This search looks among 8 crystals of two elements for a band gap of 8.6 eV within 0.3 eV. Candidates are taken one by one, and each is calculated with HSE03 in VASP 6.6.1. All calculations start from structures previously relaxed with LDA.

The table gives the known mean atomic mass of every candidate.

| candidate | structure | mean atomic mass (u) |
|---|---|---|
| MnTe2 | Pa-3 | 103.38 |
| KF | rock salt | 29.05 |
| LiF | rock salt | 12.97 |
| NaF | rock salt | 20.99 |
| TiO2 | I4_1/amd | 26.62 |
| TaAs | I4_1md | 127.94 |
| CeO2 | fluorite | 57.37 |
| MnSe2 | Pa-3 | 70.96 |

We can use a trend from earlier results for crystals of two elements: those with a higher mean atomic mass mostly show a smaller band gap.

The first candidate is MnSe2, and its band gap comes out as 0.0 eV.

The result is too low. Going to a lower mean atomic mass leads us to LiF (mean atomic mass 12.97 u), with a result of 11.9 eV.

From a straight line through the two most recent results, the target corresponds to a mean atomic mass of about 29.05 u. The closest remaining crystal is KF (29.05 u), with a result of 8.5 eV.

That is within the tolerance, so the search ends with this crystal.